The task in this entry is to find the strain along [001] under uniaxial stress at which the volume per atom of Ca (fcc) comes to 42.12 Å³, with a tolerance of 0.01 Å³. I use PBE in VASP 6.6.1. The available settings are limited to -3, -2, -1 and 0 %. No other settings can be run.

A first calculation at 0 % yields 42.23 Å³. Because stretching a crystal usually gives it more volume, a value that is too high tells me which side to search. I choose -1 % and obtain 42.17 Å³. On a straight line through the last two runs the target lies at about -1.8 %, so I go to -2 %, the nearest setting on offer. It gives 42.12 Å³. With this value inside the tolerance, the search is complete after three runs.

The table below gathers every run from this entry, in the order I carried them out.

| strain (%) | volume per atom (Å³) |
|---|---|
| 0 | 42.23 |
| -1 | 42.17 |
| -2 | 42.12 |